**Films that contain nitrogen: picking a crystal with the desired ionisation energy**

The question is which of these 9 films that contain nitrogen has an ionisation energy of 5.542 eV, within 0.060 eV. The ionisation energy is calculated with LDA in VASP, one candidate at a time. Earlier calculations give the mean nearest-neighbour distance for every candidate, listed below.

\begin{tabular}{lrrr}
\hline
candidate & crystal structure & film & mean nearest-neighbour distance (Å) \\
\hline
Os2P2NCl(010) & Pc & 5.6 Å & 2.0079 \\
Si15P2N18(0001) & – & 7 Å, P at the surface & 1.7057 \\
BN(11-20) & wurtzite & 5.1 Å & 1.4536 \\
InN(10-10) & wurtzite & 9.1 Å & 2.0754 \\
Si15As2N18(0001) & – & 7 Å, As at the surface & 1.7805 \\
Si2N2O(010) & Cmc2\_1 & 5.5 Å & 1.6283 \\
Si3N4(0001) & P6\_3/m & 5.8 Å & 1.6563 \\
ScAlN2(10-10) & R-3m & 4.3 Å & 1.9190 \\
Sc3Ga2N5(100) & C2/m & 13.9 Å & 2.0572 \\
\hline
\end{tabular}

In earlier results for films that contain nitrogen, the mean nearest-neighbour distance and the ionisation energy mostly move in opposite directions. A larger mean nearest-neighbour distance therefore points to a lower ionisation energy, and that guides the choice. The search begins with Si3N4(0001), which gives 6.411 eV. That is too high, so the next pick has a larger mean nearest-neighbour distance: ScAlN2(10-10), with 1.9190 Å. It gives 3.736 eV. Drawing a straight line through the last two results gives a mean nearest-neighbour distance of roughly 1.7416 Å. The closest remaining match is Si15P2N18(0001) at 1.7057 Å, with a result of 6.027 eV. Linearly, the last two results point to a mean nearest-neighbour distance near 1.7509 Å. The next candidate is Si15As2N18(0001), whose mean nearest-neighbour distance of 1.7805 Å is nearest, and it gives 5.518 eV. That matches the target within the tolerance, so the search stops with this crystal.